### The degree of spin polarisation near the Fermi level of crystals that contain thallium and the choice of a candidate

Calculations with PBEsol in GPAW are made for one candidate after another, to find which of 12 crystals that contain thallium has a degree of spin polarisation near the Fermi level of 52.2 % within 3.0 %. The mean atomic mass is already known for each candidate and is listed below.

```
candidate           mean atomic mass (u)
Mn2GaTlNi4 (R-3m)                     77
Tl2OsBr3Cl3 (Fmm2)                   105
TiTlSeO (Pmm2)                        87
ZrTl2NiTe4 (I-42m)                   134
Cs2MnTlH6 (Fm-3m)                     53
Cs2MnTlCl6 (Fm-3m)                    74
VInTl2F6 (Fm-3m)                      69
Cs2MnTlF6 (Fm-3m)                     64
KVTl2F6 (Fm-3m)                       61
TlCuF4 (R-3m)                         57
Tl2NiSnTe4 (I-42m)                   137
LiTlCo2 (P6_3/mmc)                    82
```

Among crystals that contain thallium, a higher mean atomic mass has in earlier results mostly gone with a lower degree of spin polarisation near the Fermi level. The search makes use of this. The first candidate is KVTl2F6, whose degree of spin polarisation near the Fermi level comes out as 100.0 %. As the value is above the target, Tl2OsBr3Cl3 is tried next, having a higher mean atomic mass (105 u). It yields 94.2 %. This is too high, so a crystal with a higher mean atomic mass is taken next: Tl2NiSnTe4, whose mean atomic mass is 137 u. It gives 15.1 %. The value lies below the target. The next candidate has a lower mean atomic mass: ZrTl2NiTe4, at 134 u, which gives 16.8 %. The search ends here without a match. On the results so far and the rule guiding the search, the sought crystal should have a mean atomic mass between 105 u and 134 u, but none of the untried candidates falls in that range. The nearest result was that of ZrTl2NiTe4, at 16.8 %.